Here we search for one setting. What pressure brings the lattice parameter a of Si6GeSn (R3m) to 7.7801 Å? We accept any result within 0.0040 Å. The runs use CP2K with LDA. Runs are possible at 0, 1, 2 and 3 GPa, and at no other setting.

We start at 0 GPa. The result is 7.8394 Å. We are too high at the moment. Recall that pressure usually shortens the lattice parameters. This points us to 2 GPa, which gives 7.7814 Å. This is close enough. At 2 GPa we get 7.7814 Å, which meets the target. We needed two runs.